**Finding the biaxial strain in the (0001) plane at which ScTaC2 (R-3m) reaches a target mean nearest-neighbour distance**

The aim was to find the biaxial strain in the (0001) plane that brings the mean nearest-neighbour distance of ScTaC2 (R-3m) to 2.240 Å, within a tolerance of 0.001 Å, on the basis of PET-OMAD-S calculations carried out in UPET. Runs can be carried out only at -0.8, 0, +0.8 and +1.6 %, with no intermediate settings.

The first run, at 0 %, gives 2.232 Å.

It is known that stretching a crystal usually moves its atoms apart. As the value reached so far is too low, the search moves to the side this points to, where +0.8 % gives 2.240 Å.

The result lies close enough to 2.240 Å to fall within the tolerance, and no further runs are needed.